For Al4GeC2 (R3m), the density should come to 3.38 g/cm³, within 0.01 g/cm³, and the task is to find the pressure that does this. Calculations are made with PET-OMat-S in UPET 0.3.1. For reference, the settings that can be run are 0, 2, 4 and 8 GPa. Values in between cannot be computed directly.

At 8 GPa the result is 3.61 g/cm³. So far the result is too high. It is known that pressure raises the density. That points to 4 GPa as the next setting, and it gives 3.49 g/cm³. A linear estimate from the last two points puts the target near 0.3 GPa. I run at 0 GPa, the closest setting, and get 3.35 g/cm³. Between 0 GPa and 4 GPa the value passes the target, so 2 GPa is next. It gives 3.42 g/cm³. The available settings do not allow a result within the tolerance of the target. The two neighbours 0 GPa and 2 GPa bracket the target of 3.38 g/cm³, but both miss it. The better of them is 0 GPa, with 3.35 g/cm³. Drawing a straight line between their results, the target is reached at about 0.9 GPa.